## Matching a target formation energy among crystals of space group R-3

Target: a formation energy of -2.88 eV/atom, within 0.04 eV/atom. Candidates: 11 crystals of space group R-3. Method: PBE+U in VASP 6.6.1, one calculation per candidate.

Already known for all candidates is the mean atomic mass, listed below.

```
candidate,mean atomic mass (u)
NiAuF3,62.5
Mn4Co3AgO12,34.8
NaV7O12,28.6
Ni6MoO12,33.7
BaMn4Ni3O12,36.3
V4Mn3CuO12,31.2
Sr2NiB6O12,23.4
SrMn2Bi2O8,57.2
BaNi2As2O8,41.0
Mn5Cr3O12,31.1
SrMn2Co2O8,34.1
```

Previous results for crystals of space group R-3 point to a simple pattern. Where the mean atomic mass is higher, the formation energy is mostly higher as well, and the search follows that.

Candidate one is BaMn4Ni3O12, and it gives -1.71 eV/atom. That is too high, so a crystal with a lower mean atomic mass is next: Sr2NiB6O12, whose mean atomic mass is 23.4 u. It gives -2.86 eV/atom. This is the crystal we were looking for, found after two runs.